Goal: a transverse speed of sound of 1.778 km/s for Te (P3_121), within 0.020 km/s, by choosing the pressure. Method: r2SCAN, run in VASP. Runs are available only at 0, 0.5, 1, 1.5 and 2 GPa.

First run: at 0 GPa, the result is 1.389 km/s.

The search starts at the edge of the range of settings. That first value is already too low. So every remaining candidate lies on one side. Next comes 0.5 GPa. The result is 1.518 km/s.

Draw a straight line through the last two results. It meets the target near 1.51 GPa. We run the nearest setting, 1.5 GPa, and get 1.713 km/s.

A linear estimate from the last two runs points to about 1.83 GPa. The closest setting we can use is 2 GPa. The result there is 1.785 km/s.

This falls within the tolerance. No further runs are needed.